For SnO2 (rutile), we want the biaxial strain in the (110) plane at which its in-plane stress equals −5.6 GPa within 1.0 GPa. Runs with PBE in SIESTA 5.4.2 settle this. Only the settings -2.4, -1.2, +1.2 and +2.4 % were available for the calculations.

The search begins at −2.4 %, with a result of −12.1 GPa.

The value so far is too low. Since more stretching needs more tensile stress, the next setting should lie on the side that corrects this, so we try −1.2 %, which gives −5.7 GPa. That is close enough to the target of −5.6 GPa, and the search stops after two runs.